# Tuning the in-plane stress of BaSrTi2O6 (Fm-3m) by biaxial strain in the (110) plane

Calculations with LDA, done in GPAW 26.7.0, are used to find the biaxial strain in the (110) plane at which the in-plane stress of BaSrTi2O6 (Fm-3m) comes to -5.724 GPa, within a tolerance of 1.000 GPa. For reference, the available settings are -2.4, -1.2, +1.2 and +2.4 %, and no others.

The search starts at +1.2 %, with a result of 4.659 GPa. It is known that more stretching needs more tensile stress. With the current value too high, the next setting to try is -1.2 %, which yields -5.152 GPa. The value is now close enough to -5.724 GPa, and the search ends after two runs.